Locating the biaxial strain in the (100) plane at which TiTaSi4 (P2/c) reaches a set in-plane stress

Question: at which biaxial strain in the (100) plane does the in-plane stress of TiTaSi4 (P2/c) reach 2.891 GPa, within 0.600 GPa? We answer it with calculations using r2SCAN in the unnamed code. The available settings are -1.5, -0.75, +0.75 and +1.5 %. There are no runs at any other setting.

Starting point: +1.5 %, which gives 5.232 GPa. The value so far is too high. Since more stretching needs more tensile stress, the next setting to try is +0.75 %, on the side that this points to. It gives 2.724 GPa. That is close enough to 2.891 GPa, within the tolerance, so the search ends after two runs. Between the runs, interpolation puts exactly 2.891 GPa at roughly +0.800 %.